This search looks for the strain along [010] under uniaxial stress that brings the uniaxial stress of Hf2NbVN4 (C2/m) to -2.1 GPa, to within 0.4 GPa, using SevenNet-l3i5 calculations in SevenNet 0.13.0. The workflow accepts -1.6, -0.8, +0.8 and +1.6 % as settings and no others.

The search starts at -1.6 %, where the result is -3.9 GPa. The result is too low, and because more stretching needs more tensile stress, the search moves to -0.8 %. This run gives -1.9 GPa. The result matches the target -2.1 GPa within the tolerance, so no further runs are needed. Interpolation between the runs places the exact value of -2.1 GPa at about -0.880 %.